One by one, 10 crystals that contain oxygen are calculated with PBE+D3(BJ) in VASP, with the goal of finding a density of 3.8 g/cm³ within 0.1 g/cm³.

The following table gives the mean atomic mass, already available for all candidates.

| candidate | structure | mean atomic mass (u) |
|---|---|---|
| SiSb2O5 | Imm2 | 44.0 |
| BPO4 | I222 | 17.6 |
| HgBiO2 | R-3m | 110.4 |
| MgCuO2 | Amm2 | 30.0 |
| MgSiO3 | C2/c | 20.1 |
| CoNiO4 | R-3m | 30.3 |
| CdCu2Sn3O6 | P4mm | 57.6 |
| ZrPbBr2O2 | P4mm | 81.7 |
| Mg2CdSn3O6 | P4mm | 51.1 |
| TiO2 | CdI2 type | 26.6 |

For crystals that contain oxygen, earlier results indicate that the density is mostly higher where the mean atomic mass is higher. This relation helps in choosing which candidate to try. Starting with CdCu2Sn3O6, we obtain a density of 6.5 g/cm³. Since the value is too high, we move to a crystal with a lower mean atomic mass, namely MgSiO3 at 20.1 u. Its result is 3.1 g/cm³. A straight line through the last two results puts the target at a mean atomic mass of about 27.8 u. Among the remaining candidates, TiO2 comes nearest, at 26.6 u, and it gives 3.8 g/cm³. The search thus ends with this crystal, which matches the target of 3.8 g/cm³ within the tolerance. In total it took three runs.